## Searching crystals of four elements for a wanted minimum optical phonon frequency

I want to find which of 9 crystals of four elements has a minimum optical phonon frequency of 63.35 cm⁻¹, within 2.00 cm⁻¹. I calculate the minimum optical phonon frequency for one candidate at a time with PET-OMat-S in UPET. Here is the bulk modulus of each candidate, as known from earlier work:

| candidate | structure | bulk modulus (GPa) |
|---|---|---|
| AlFeAu2O4 | R-3m | 141.78 |
| Sc4AlInOs2 | Pmmm | 100.47 |
| Ga3In4AsP6 | R3m | 61.71 |
| HfNbRuN3 | P3m1 | 263.67 |
| Co3RuSi3Ge | R3 | 196.35 |
| Al4Ga4AsN7 | Pm | 149.81 |
| Hf6SiSnB | P-6 | 127.06 |
| Co2CuAg3Sn2 | Amm2 | 89.27 |
| SrZnCuGe2 | I-4m2 | 61.17 |

Earlier results for crystals of four elements show that those with a higher bulk modulus mostly have a higher minimum optical phonon frequency. I use this to choose the next candidate. Candidate 1 is Ga3In4AsP6. Result: 31.40 cm⁻¹. Below target. Next candidate: Hf6SiSnB, bulk modulus 127.06 GPa, which is higher. It gives 86.04 cm⁻¹. Linear estimate: bulk modulus about 99.92 GPa. Nearest remaining: Sc4AlInOs2, 100.47 GPa. Result: 61.66 cm⁻¹. That matches 63.35 cm⁻¹ within tolerance, so I have my crystal.